At which biaxial strain in the (100) plane does the mean nearest-neighbour distance of Hf2TiRuO8 (P2) come to 1.9623 Å, within 0.0006 Å? Calculations with PBEsol in VASP answer this. Keep in mind that calculations are possible at 0, +0.75, +1.5 and +2.25 % only.

Starting at +2.25 %, the result is 1.9708 Å. So far the result is too high, and it is known that stretching a crystal usually moves its atoms apart. The search therefore continues with +1.5 % and obtains 1.9663 Å. A straight line through the last two runs reaches the target at about +0.83 %. The nearest available setting is +0.75 %, which gives 1.9620 Å. The target of 1.9623 Å is now met within the tolerance, and the search is complete.